**Matching a target mean nearest-neighbour distance within crystals that contain carbon**

Which of 12 crystals that contain carbon has a mean nearest-neighbour distance of 1.73 Å, within 0.02 Å? I calculate the mean nearest-neighbour distance one candidate at a time with PBEsol in GPAW.

Below, I list the known mean atomic mass of every candidate.

| candidate | structure | mean atomic mass (u) |
|---|---|---|
| TaMoC2 | P4/mmm | 75.2 |
| CaTiB4C4 | P4/m | 17.9 |
| HfVMoC2 | R3m | 69.9 |
| CsLuC2O6 | C2/c | 42.8 |
| Ta2MoC3 | P-3m1 | 82.3 |
| SiGeSnPb2C3 | P1 | 83.7 |
| Hf2VC3 | P2_1/m | 74.0 |
| Ge2Sn3C | I-4m2 | 85.6 |
| Si5C3 | Cmm2 | 22.1 |
| ZrHf2WC4 | C2/m | 85.0 |
| SiC | Fmmm | 20.0 |
| TiAlMoC | P-3m1 | 45.7 |

Guide for the choice: in earlier results for crystals that contain carbon, crystals with a higher mean atomic mass have mostly had a larger mean nearest-neighbour distance.

1. The first candidate is SiGeSnPb2C3, and its mean nearest-neighbour distance comes out as 2.10 Å.
2. The result is above the target. Next is TiAlMoC, whose mean atomic mass is lower at 45.7 u. It gives 2.26 Å.
3. For TiAlMoC, the value went the wrong way, which shows that the mean atomic mass is only part of the picture. A crystal with a lower mean atomic mass is required because the result lies above the target. CaTiB4C4, with a mean atomic mass of 17.9 u, is calculated next and gives 1.71 Å.

That puts it within the tolerance of the target, so this is the crystal sought, found after three runs.